Which of the crystals of two elements has the wanted minimum direct gap?

Among 11 crystals of two elements, the one with a minimum direct gap of 2.8 eV is to be found, to within 0.2 eV. The candidates are calculated one at a time in PySCF 2.15.1 with WC. A different method, PBEsol, had been used to relax the crystal structures before these calculations were made. The mean atomic mass of each candidate is already known and is listed in the following table.

| candidate | structure | mean atomic mass (u) |
|---|---|---|
| GeO2 | rutile | 34.9 |
| AlP | wurtzite | 29.0 |
| MgS | rock salt | 28.2 |
| SiO2 | P4_12_12 | 20.0 |
| SnC | P6_3mc | 65.4 |
| BaO2 | I4/mmm | 56.4 |
| Si3Ge | P-4m2 | 39.2 |
| RbF | rock salt | 52.2 |
| Si3Ge | P3m1 | 39.2 |
| Mg2Si | antifluorite | 25.6 |
| SiO2 | rutile | 20.0 |

Earlier results for crystals of two elements show that those with a higher mean atomic mass mostly have a smaller minimum direct gap. This is used to guide the choice of the next candidate.

The search is started with RbF. Its minimum direct gap comes out as 5.8 eV. A higher mean atomic mass should bring the value down, so SnC is chosen, with 65.4 u. Its result is 1.8 eV. A lower mean atomic mass should bring the value up, so BaO2 is chosen, with 56.4 u. Its result is 2.0 eV. Here a search is seen to end without a result. The guiding rule and the values obtained so far suggest that the wanted mean atomic mass lies between 52.2 u and 56.4 u. However, no remaining candidate has a mean atomic mass in this window, so no further run is made. The closest value, 2.0 eV, belongs to BaO2.